**The elastic constant C11 of crystals that contain oxygen: picking a crystal that meets a target**

Our goal is a crystal with an elastic constant C11 of 317 GPa, allowing 9 GPa either way. There are 12 crystals that contain oxygen to choose from, and each calculation, done with MACE-MPA-0 in MACE 0.3.16, covers one of them. We start from the formation energy of the candidates, which earlier calculations provide:

| candidate | structure | formation energy (eV/atom) |
|---|---|---|
| LuIn2BiO6 | P-3m1 | −2.125 |
| Zn2Al3InO8 | R-3m | −2.447 |
| Li6IClO2 | P4/mmm | −1.717 |
| HfAl2SnO6 | P4/mmm | −2.596 |
| BaSrRu2O6 | P4/mmm | −1.877 |
| LuTiTeO6 | P312 | −2.554 |
| MgZn5O6 | P31m | −1.773 |
| CuO | zinc blende | −0.567 |
| Na3IO | Pm-3m | −1.368 |
| ZrSO | P2_13 | −2.553 |
| MgCuO2 | P-4m2 | −1.627 |
| CaTiAl2O6 | P4/mmm | −2.739 |

Among crystals that contain oxygen, a higher formation energy has mostly gone with a lower elastic constant C11 in earlier results, which tells us where to look. First up is CuO, with a result of 138 GPa. Since the result is too low, BaSrRu2O6 comes next. Its formation energy of −1.877 eV/atom is lower. The calculation gives 226 GPa. Being below the target, the result points to a lower formation energy. For ZrSO (formation energy −2.553 eV/atom), the calculation gave 204 GPa. The value for ZrSO went the wrong way. This shows that the formation energy is only a rough guide. Since the result is too low, CaTiAl2O6 comes next. Its formation energy of −2.739 eV/atom is lower. The calculation gives 348 GPa. A straight line through the last two results puts the target at a formation energy of about −2.699 eV/atom. Of the remaining candidates, HfAl2SnO6 comes nearest (−2.596 eV/atom), and it gives 315 GPa. That matches the target of 317 GPa, so the search ends with this crystal.